Among 9 crystals of three elements, one with a band gap of 1.1 eV to within 0.2 eV is sought. Candidates are calculated one after another, using HSE06@PBE in GPAW. Structural relaxation preceded the calculations and was carried out with rev-vdW-DF2. For each candidate, the mean atomic mass is known in advance. The values are as follows.

| candidate | structure | mean atomic mass (u) |
|---|---|---|
| CdSnBr4 | C2/m | 91.8 |
| BiTeCl | P6_3mc | 124.0 |
| BaGeF4 | P4/nmm | 47.7 |
| Ge3Sn5O8 | Cm | 58.7 |
| BaGeBr4 | P4/nmm | 88.3 |
| Mo4Te5S3 | Pm | 93.2 |
| MoTeSe | C2/m | 100.8 |
| Y2Ge2O5 | P-3m1 | 44.8 |
| Ca3SO6 | P2_1/m | 24.8 |

Within crystals of three elements, earlier results associate a higher mean atomic mass mostly with a smaller band gap, which guides the choice.

1. Y2Ge2O5 is calculated first. Its band gap is 1.4 eV.
2. This is above the target, so a crystal with a higher mean atomic mass is taken next: BaGeF4, with a mean atomic mass of 47.7 u. It gives 5.2 eV.
3. The result for BaGeF4 moved away from the target, contrary to the rule of thumb, so the mean atomic mass alone does not determine the outcome. The search continues. With the value too high, the next choice is MoTeSe, whose mean atomic mass of 100.8 u is higher. The calculation gives 1.1 eV.

The value is within the tolerance of the target, so this is the crystal that was looked for, and three runs were needed.